The question addressed here is which share of Se replaced by Te brings the density of Cd2SeS (P3m1) to 5.367 g/cm³, to within 0.009 g/cm³, and it is answered by a series of PET-OMat-S+D3(BJ) calculations with UPET 0.3.1. The setup permits computations at 0, 33.3, 66.7 and 100 %, and no further settings are included in the series.

The search opens with a run at 66.7 %, which gives 5.315 g/cm³. This value is too low, and since a single run does not show which way to go, a second run is made at 33.3 %. It gives 5.252 g/cm³. Drawing a straight line through the two most recent results, we estimate that the target is reached near 94 %. We therefore run at 100 %, the closest available setting, and obtain 5.364 g/cm³. Since this falls inside the tolerance, the search ends, after three runs in total.